Goal: a maximum zone-centre phonon frequency without LO shift of 995 cm⁻¹, within 30 cm⁻¹, among 14 crystals that contain gallium. Method GFN1-xTB, program tblite, one crystal per run. Known mean atomic mass for all candidates:

| candidate | mean atomic mass (u) |
|---|---|
| AlGaInP3 (Imm2) | 51 |
| Ga3AlAs4 (P-43m) | 67 |
| AlGa2As2P (Cm) | 58 |
| Ga4SbAs2P (I-42m) | 73 |
| Al2GaInP4 (R3m) | 45 |
| Sc2Ga5InN8 (P-42m) | 42 |
| Al4Ga4As3P5 (Cm) | 48 |
| GaB5AsN5 (P3m1) | 22 |
| GaIn3BN5 (R3m) | 50 |
| Al2Ga5As6P (R3m) | 63 |
| Al2Ga4SbP5 (Pm) | 51 |
| Ga2InP3 (P3m1) | 58 |
| AlGa7Sb2As6 (R3) | 76 |
| Al6GaSbAs6 (Cm) | 57 |

The choice of candidates relies on earlier results for crystals that contain gallium, in which a higher mean atomic mass has mostly come with a lower maximum zone-centre phonon frequency without LO shift. Run 1, AlGaInP3: maximum zone-centre phonon frequency without LO shift 380 cm⁻¹. To bring the result up, GaB5AsN5 is calculated next, with a lower mean atomic mass of 22 u. It gives 985 cm⁻¹. That meets the target of 995 cm⁻¹, so this crystal is the one looked for. Stopped after two runs.